The target is a density of 4.65 g/cm³ for Mg5Hg3Se4S4 (R3m), within 0.02 g/cm³. The setting to vary is the biaxial strain in the (0001) plane. Each run uses PET-OMAD-S in UPET. Only the following settings can be computed: -3, -1.5, 0, +1.5 and +3 %.

The first run is at -3 %. It gives 4.96 g/cm³. The value so far is too high. We know that stretching a crystal usually lowers its density. The next setting is therefore -1.5 %. It gives 4.87 g/cm³. From the last two runs, a straight line gives about +2.2 %. We take +1.5 %, the nearest setting. It returns 4.71 g/cm³. Draw a straight line through the last two points. It meets the target near +2.6 %. At +3 %, the closest setting, we get 4.64 g/cm³. The result is close enough to 4.65 g/cm³. No further run is needed.